Calculations with PBE0@PBE in GPAW were run on 12 crystals of space group P2_1, one at a time, to find one whose minimum direct gap reached 1.653 eV within 0.100 eV. Before these runs, the structures had been relaxed using PBEsol. The table gives the known mean atomic mass of every candidate.

| candidate | mean atomic mass (u) |
|---|---|
| YNbO4 | 41 |
| GaAsP2Se6 | 68 |
| CaLiSnHO4 | 29 |
| AlGaInN3 | 42 |
| Cd3Se3O10 | 46 |
| MgZnSi2N4 | 25 |
| CaLiGeHO4 | 23 |
| AlNO4 | 17 |
| YTaO4 | 56 |
| ZrHfO4 | 56 |
| LuNbO4 | 55 |
| SiGeN2O | 29 |

Among crystals of space group P2_1, a higher mean atomic mass had mostly gone with a smaller minimum direct gap in earlier results. The search was steered by this.

A first calculation on YNbO4 gave a minimum direct gap of 5.579 eV.

Result too high. Moved to a higher mean atomic mass with GaAsP2Se6 (68 u): 1.641 eV.

That matched the target of 1.653 eV within the tolerance, and the search among crystals stopped here.